Among 8 crystals of space group Pmmm, a crystal with a formation energy of 0.12 eV/atom is sought, with a tolerance of 0.02 eV/atom. Each candidate is calculated in turn, using optB86b-vdW in VASP 6.6.1.

For all candidates, the mean atomic mass is known in advance. It is listed in the following table.

```
candidate  mean atomic mass (u)
HfTiSiGe                     82
VNi4Mo                       64
NiPdPtRu                    115
NiCuPdSn                     87
FeNiPdPt                    104
Ti3TaSi4                     55
CoNiPdPt                    105
MnNiPdPt                    104
```

Among crystals of space group Pmmm, a higher mean atomic mass mostly goes with a higher formation energy, as earlier results show. The search uses this to choose the next candidate. The search starts with MnNiPdPt, which gives -0.20 eV/atom. Since the result is too low, NiPdPtRu is chosen next for its higher mean atomic mass of 115 u. It yields 0.13 eV/atom. NiPdPtRu meets the target of 0.12 eV/atom with 0.13 eV/atom. The search ends after two runs.